The question is at which biaxial strain in the (001) plane the volume per atom of La3Pt3Bi4 (I-43d) equals 26.03 Å³, to within 0.04 Å³. It is answered by PBEsol calculations carried out in VASP. Runs are available only at the following settings: -1, 0, +1 and +2 %.

The initial calculation at 0 % yields 25.79 Å³.

As stretching a crystal usually gives it more volume, a value that is too low indicates on which side to continue. The next run uses +2 % and yields 26.28 Å³.

The last two results, joined by a straight line, put the target near +1.0 %. The run is made at +1 %, the closest available setting, and gives 26.02 Å³.

The tolerance is met. No further runs are made.